Which pressure gives Sr3ZrTi2O9 (P4/mmm) a band gap of 1.789 eV, within 0.006 eV? This is found by calculation, with PBE in VASP. Runs are possible only at 0, 2, 4 and 8 GPa.

The search begins at 0 GPa, which gives 1.758 eV. Since the first run sat at the edge of the available settings and its value was too low, the remaining settings all lie on one side. Of these, 2 GPa is tried next and gives 1.792 eV. The result is within the tolerance. The search is complete after two runs.